Among 12 films with (010) faces, we want one with an electron affinity of 3.61 eV, accepting a deviation of up to 0.10 eV. The candidates are run one by one with PBE in ABINIT. The table below lists the band gap of each candidate, taken from earlier calculations.

```
candidate        crystal structure              film  band gap (eV)
AlGa3AsP3(010)                  Cm             7.9 Å            1.3
AlGa2P2N(010)                   Cm             7.3 Å            1.7
CaH2(010)                     Pnma             7.1 Å            3.2
In3SbP2(010)                  Imm2            13.1 Å            0.4
Ga3SbP2(010)                  Imm2            12.2 Å            0.5
AlGa3As2P2(010)                 Cm             8.0 Å            1.2
Si2GeN4(010)                P2_1/m             6.0 Å            1.6
Sc2AlIn2N5(010)               Imm2             9.1 Å            1.3
Si2Ge(010)                    Imm2  11.8 Å, H-capped            1.0
RbAlO2(010)                 Pna2_1             8.0 Å            2.8
Ta2O5(010)                    Pmmn             6.6 Å            2.0
Al2Ga2AsP3(010)                 Cm             9.8 Å            1.6
```

We let earlier results guide the search. For films with (010) faces, those with a larger band gap have mostly shown a smaller electron affinity.

The first candidate is Ga3SbP2(010), and its electron affinity comes out as 4.04 eV. The target lies lower, so we went to a crystal with a larger band gap: Si2Ge(010), at 1.0 eV, which gives 3.60 eV. This crystal meets the target within the tolerance, so no further candidates were needed after two runs.